## Search for a target volume per atom among crystals that contain fluorine

Among 11 crystals that contain fluorine, one with a volume per atom of 12.1 Å³ within 0.4 Å³ is sought. Each candidate is calculated separately using PET-OMAD-S in UPET 0.3.1.

The following table gives the known mean atomic mass of every candidate.

```
candidate  structure  mean atomic mass (u)
BaCuF4        Cmc2_1                 46.14
NaNb4O5F      P4/mmm                 44.87
H4NF          P6_3mc                  6.17
YF3        ReO3 type                 36.48
CaF2            Pnma                 26.02
CdPb3F8        Pm-3m                 73.83
BaZnSbF       P4/nmm                 85.87
LaOF          P4/nmm                 57.97
BaF2           P-62m                 58.44
RbKMg2F6       Fm-3m                 28.72
Rb2IF         P4/mmm                 79.21
```

The choice was guided by earlier results for crystals that contain fluorine, in which a higher mean atomic mass mostly comes with a larger volume per atom.

Starting with Rb2IF, the calculated volume per atom is 39.3 Å³.

The value is above the target, and H4NF, with a lower mean atomic mass of 6.17 u, is tried next. It gives 10.0 Å³.

Too low a value calls for a higher mean atomic mass. The next candidate, RbKMg2F6 with 28.72 u, gives 13.1 Å³.

A straight line through the last two results puts the target at a mean atomic mass of about 21.45 u. Of the crystals left, CaF2 comes nearest, at 26.02 u, and gives 12.2 Å³.

This is the crystal being searched for, and the search ends after four runs.